## Biaxial strain in the (0001) plane as a means to set the Fermi velocity of NbN (NiAs type)

Using CP2K 2026.2 with PBE, we search for the biaxial strain in the (0001) plane that brings the Fermi velocity of NbN (NiAs type) to 4.561 ×10⁵ m/s within 0.010 ×10⁵ m/s. Calculations are available only at -0.8, 0, +0.8 and +1.6 %.

Starting at 0 % gives 4.476 ×10⁵ m/s. A second point is needed, as the value is too low and its trend unknown. At +0.8 %, it is 4.555 ×10⁵ m/s. With this result within tolerance, the search for 4.561 ×10⁵ m/s ends.